How the biaxial strain in the (0001) plane changes the in-plane stress of Li2AgHF2 (P-3m1)

In this example we search for a value of the biaxial strain in the (0001) plane. At that value, the in-plane stress of Li2AgHF2 (P-3m1) should be −2.254 GPa, give or take 0.400 GPa. We use PET-MAD-S 1.6 in UPET for every run. Keep in mind that only a few settings are available. They are -3, -1.5, +1.5 and +3 %.

We begin at −3 %. The first run gives −4.611 GPa. The current value is too low. Here the physics helps, since more stretching needs more tensile stress. The next setting is therefore +1.5 %. It gives 1.736 GPa. The last two runs define a straight line. That line hits the target near −1.3 %. We run at −1.5 %, the nearest setting, and obtain −2.089 GPa. This is within the tolerance. So the search stops here.

The table below lists every run described above, in the order in which it was made.

```
strain (%)  in-plane stress (GPa)
−3                         −4.611
1.5                         1.736
−1.5                       −2.089
```